Using GFN1-xTB in tblite 0.8.0, we calculate the volume per atom of 12 crystals that contain tin one at a time until one comes to 29.36 Å³, within 0.70 Å³. The mean atomic mass of each candidate is already known and is listed below.

| candidate | structure | mean atomic mass (u) |
|---|---|---|
| Ge5Sn7 | Pmm2 | 99.5 |
| Ge13Sn3 | P3m1 | 81.3 |
| Si5Ge10Sn | Imm2 | 61.6 |
| SiGeSn | P3m1 | 73.1 |
| GeSn | R3m | 95.7 |
| Ge7Sn | Cm | 78.4 |
| Si3Ge4Sn | Pm | 61.7 |
| Si3SnC4 | Amm2 | 31.4 |
| Si3Ge2Sn | P3m1 | 58.0 |
| SiSnC8 | Cm | 24.3 |
| Si7GeSnC7 | P3m1 | 29.5 |
| Si7Sn | Cmm2 | 39.4 |

Earlier results for crystals that contain tin show that those with a higher mean atomic mass mostly have a larger volume per atom, and we use this to guide the choice.

Our first choice is Ge13Sn3. Its volume per atom is 25.69 Å³. Too low, so we move to a higher mean atomic mass and try GeSn (95.7 u). Its result is 28.51 Å³. The result is below the target, so we pick a crystal with a higher mean atomic mass. Ge5Sn7, at 99.5 u, gives 29.22 Å³. With this result inside the tolerance, the search has found its crystal after three runs.